The aim is to find which of 14 point defects in crystals that contain molybdenum has a substitution energy of 2.865 eV, within 0.100 eV. The substitution energy is calculated for one candidate at a time, with PBE in the unnamed code. Earlier calculations provide the change in volume per atom of the candidates. The following table summarises them.

```
candidate	crystal structure	defect	change in volume (%)
WMoSi2Ge2	Cmmm	Al-doped, cell of 36 atoms	-0.1
TaMoCN	P3m1	Ti-doped, cell of 32 atoms	-0.6
MoSiC2	P6_3mc	Sb-doped, cell of 32 atoms	2.6
HfMoC2	P-3m1	Nb-doped, cell of 36 atoms	-0.7
W3MoSi8	Cmmm	Al-doped, cell of 36 atoms	0.4
Al5Mo	R-3c	Sn-doped, cell of 36 atoms	1.6
W2MoN3	Cm	V-doped, cell of 36 atoms	-0.8
WMoSi4	P2	Nb-doped, cell of 36 atoms	0.6
Co3Mo	P6_3/mmc	Cu-doped, cell of 24 atoms	0.5
NbMo2CN2	P3m1	B-doped, cell of 24 atoms	0.7
W3Mo5N8	Cm	V-doped, cell of 32 atoms	-0.9
Ti3Al2Mo3C4	P3m1	W-doped, cell of 48 atoms	0.0
WMoN2	P3m1	C-doped, cell of 32 atoms	0.2
TaW2Mo2N5	P3m1	O-doped, cell of 40 atoms	0.9
```

Among point defects in crystals that contain molybdenum, a larger change in volume per atom mostly goes with a higher substitution energy, as earlier results show. The search uses this to choose the next candidate.

1. The first candidate is Nb-doped WMoSi4. Its substitution energy comes out as -0.917 eV.
2. A result that is too low calls for a larger change in volume per atom. The candidate Sb-doped MoSiC2 has 2.6 %. It yields 2.885 eV.

This crystal is therefore the one that was sought.